## A target density of states near the Fermi level among crystals that contain iron

We search 12 crystals that contain iron for a density of states near the Fermi level of 0.18 states/eV per atom, within 0.02 states/eV per atom. Candidates are calculated one by one with PBEsol in Quantum ESPRESSO 7.5.

The mean atomic mass of every candidate is known in advance. It is listed below.

| candidate | mean atomic mass (u) |
|---|---|
| FeNiPd (Imm2) | 73.65 |
| FePd3 (R-3m) | 93.78 |
| Sc3FeC4 (Immm) | 29.84 |
| Fe4Co2NiPd (P4mm) | 63.29 |
| MnFeB8 (P2/m) | 19.73 |
| FeCo (Imma) | 57.39 |
| FeCoB2 (P2_1/m) | 34.10 |
| Fe3TeO6 (R3) | 39.11 |
| Fe2CoNi4Pd (Pmmm) | 63.98 |
| FeCoNi2 (Pmm2) | 58.04 |
| Fe2MoB4 (Immm) | 35.84 |
| NaFe2Sb2 (I4/mmm) | 75.64 |

Among crystals that contain iron, those with a higher mean atomic mass mostly have a higher density of states near the Fermi level, according to earlier results. The search follows this.

FeCoB2 is tried first. Its density of states near the Fermi level is 0.66 states/eV per atom.

That is too high. So we take a crystal with a lower mean atomic mass: MnFeB8, at 19.73 u. It gives 0.19 states/eV per atom.

The search succeeds with MnFeB8, at 0.19 states/eV per atom, after two runs.